### LiCl (rock salt): finding the share of Cl replaced by Br that gives a chosen density

At what share of Cl replaced by Br does the density of LiCl (rock salt) reach 3.685 g/cm³, within 0.070 g/cm³? Calculations with PBEsol in the unnamed code answer this question. Only the settings 0, 25, 50, 75 and 100 % can be computed.

We begin at 75 %. The result is 3.314 g/cm³. The first result is too low. A second run at 50 % is needed to see the trend, and it gives 2.964 g/cm³.

The last step went the wrong way. The next run is on the other side, at 100 %, and gives 3.641 g/cm³. The tolerance is satisfied. The search therefore ends.